## ZnTe (P6_3mc): minimum direct gap against biaxial strain in the (0001) plane

Which biaxial strain in the (0001) plane gives ZnTe (P6_3mc) a minimum direct gap of 1.70 eV, within 0.03 eV? This is found by calculation, with r2SCAN in GPAW. The choice is restricted to -1, 0, +1 and +2 %.

The search begins at 0 %, which gives 1.82 eV. Too high. The direction is not yet known, so a second run is made at -1 %. It gives 1.85 eV. The step took the value further off. On the other side, at +1 %, the result is 1.76 eV. A straight line through the last two runs reaches the target at about +2.3 %. The nearest available setting, +2 %, gives 1.63 eV. The search ends without a match. +1 % and +2 % are neighbours among the available settings, and their results bracket 1.70 eV, yet both fall outside the tolerance. The closer one is +1 %, with 1.76 eV. Linear interpolation puts the target at about +1.5 %.